### Setting the mean nearest-neighbour distance of TaC (rock salt) by pressure

The aim is to find the pressure at which TaC (rock salt) has a mean nearest-neighbour distance of 2.2109 Å to within 0.0008 Å, using PBEsol in Quantum ESPRESSO 7.5. We can carry out calculations at 0, 2, 4, 6 and 8 GPa, and at no other settings.

The first run, at 2 GPa, gives 2.2152 Å.

Pressure usually brings the atoms closer together, as is well established. With the value too high, the search moves to 6 GPa and obtains 2.2071 Å.

The last two points, joined by a straight line, meet the target at about 4.1 GPa. We used 4 GPa, the nearest setting, which gives 2.2111 Å.

This meets the target: 4 GPa gives 2.2111 Å, after three runs in all.